This section asks which pressure gives SiGe (P3m1) a lattice parameter a of 3.946 Å, within 0.003 Å, and answers it with PBE calculations in GPAW. Calculations can be done at 0, 1, 2, 3 and 4 GPa and at no other setting.

A first calculation at 0 GPa yields 3.962 Å. It is known that pressure usually shortens the lattice parameters. With the current value too high, the search continues at 2 GPa, which yields 3.929 Å. A linear estimate from the last two runs puts the target at about 1.0 GPa. The nearest available setting, 1 GPa, gives 3.945 Å. This agrees with 3.946 Å to within the tolerance, and the search is complete.